Finding the strain along [100] under uniaxial stress that gives SnO2 (rutile) a chosen uniaxial stress

Runs with PBEsol in VASP 6.6.1 are used to find the strain along [100] under uniaxial stress that brings the uniaxial stress of SnO2 (rutile) to -2.065 GPa, within 0.200 GPa. The choice is limited to -2, -1, +1 and +2 %, since runs are possible only there.

At +2 %, the first run gives 2.223 GPa.

So far the result is too high, and more stretching needs more tensile stress. The search therefore continues with -1 %, giving -0.999 GPa.

A linear estimate from the last two runs puts the target near -2.0 %. The closest available setting is -2 %, which gives -2.024 GPa.

This is within the tolerance, so the search ends after three runs.